The question is which of 8 crystals of space group F-43m has a minimum direct gap of 0.9 eV, within 0.2 eV. I calculated candidates one at a time using BLYP in SIESTA.

Earlier calculations already give the mean nearest-neighbour distance for all candidates. Here they are:

| candidate | mean nearest-neighbour distance (Å) |
|---|---|
| ZnIn4CdO8 | 2.1933 |
| MgZnIn4O8 | 2.1343 |
| CsRbGeF6 | 2.1717 |
| TiGeO4 | 1.7833 |
| MgZrAlIr | 2.8305 |
| TiSiO4 | 1.6795 |
| CsRbSiF6 | 2.0671 |
| MgZrInIr | 2.9151 |

For crystals of space group F-43m, earlier results point to a pattern: a larger mean nearest-neighbour distance usually comes with a smaller minimum direct gap. That is what I went by here.

I started with MgZnIn4O8, which gives 1.3 eV.

To bring the value down I chose ZnIn4CdO8, with a larger mean nearest-neighbour distance (2.1933 Å). It gives 0.9 eV.

This crystal is the match, and the search is finished after two runs.